Which of 14 crystals that contain oxygen has a longitudinal speed of sound of 6.0 km/s, within 0.1 km/s, is examined here with rigid-ion Morse in LAMMPS, the longitudinal speed of sound being calculated for one candidate at a time. The volume per atom of each candidate, known from earlier calculations, is listed in the following table.

| candidate | volume per atom (Å³) |
|---|---|
| Ba4TiSnO8 (C2/m) | 15.827 |
| Mg2ZrO4 (Imma) | 12.017 |
| MgZnAl4O8 (F-43m) | 9.356 |
| Ti2SiSnO8 (Pmmm) | 10.317 |
| Zr2FeCuO6 (R3) | 11.361 |
| Sc2ZrO5 (Cmc2_1) | 13.684 |
| Sc2Si2O7 (C2/m) | 11.658 |
| Li8GeO6 (R-3) | 8.288 |
| CaZn5O6 (R3) | 12.414 |
| CaZr2ZnO6 (P4/mmm) | 14.031 |
| BaSr2Ti2SnO9 (P3m1) | 12.746 |
| MgTiO3 (cubic perovskite) | 11.068 |
| BaSnO3 (cubic perovskite) | 14.041 |
| MgZnO2 (P-4m2) | 11.883 |

Earlier results indicate that, within crystals that contain oxygen, the longitudinal speed of sound mostly falls as the volume per atom rises: those with a larger volume per atom have a lower longitudinal speed of sound. The search was directed on this basis.

Calculation of MgTiO3 as the first candidate yields 9.3 km/s. To lower the result, a crystal with a larger volume per atom is selected: BaSnO3 (14.041 Å³). Its calculation yields 6.2 km/s. This result is too high, so a crystal with a larger volume per atom is taken next: Ba4TiSnO8, with a volume per atom of 15.827 Å³. It gives 5.1 km/s. After three runs, the search was concluded without a match. A volume per atom between 14.041 Å³ and 15.827 Å³ is indicated for the sought crystal by the guiding rule and the data collected, but no untried candidate lies within that range. The nearest result was that of BaSnO3, 6.2 km/s.